Finding the biaxial strain in the (001) plane that gives Mg3Al4 (C2/m) the wanted mean nearest-neighbour distance

This search concerns Mg3Al4 (C2/m). We want the biaxial strain in the (001) plane at which its mean nearest-neighbour distance is 2.86 Å, within 0.01 Å. All runs use PET-MAD-S 1.6 in UPET. Pick the setting from this list: -1, 0, +1 and +2 %. Other values cannot be run.

First we calculate at 0 %. This gives 2.89 Å. The value is too high. We do not yet know the direction. A second run at −1 % gives 2.90 Å. The result moved away from the target. So we turn around and run at +1 %. The result is 2.88 Å. The step helped, but not enough. The next run is further on, at +2 %. It gives 2.86 Å. This is within the tolerance, so the search ends.

The following table gives each run from the steps above, in the order they were made.

```
strain (%)  mean nearest-neighbour distance (Å)
0                                          2.89
−1                                         2.90
1                                          2.88
2                                          2.86
```